# The volume per atom of Ba2ZrTiO6 (P4mm) as a function of strain along [100] under uniaxial stress

Using PET-MAD-S 1.6 in UPET, we looked for the strain along [100] under uniaxial stress at which the volume per atom of Ba2ZrTiO6 (P4mm) comes to 13.811 Å³, allowing a deviation of 0.010 Å³. The available runs are restricted to -2, -1, 0, +1 and +2 %, and intermediate settings were not computed.

Starting at +2 %, we obtain 14.081 Å³. So far the result is too high. Because stretching a crystal usually gives it more volume, the search continued with 0 % and obtained 13.938 Å³. From a straight line through the two latest points, the target should lie at about -1.8 %. The closest setting, -2 %, gives 13.810 Å³. The target, 13.811 Å³, is thus reached within the tolerance after three runs, and the search ends.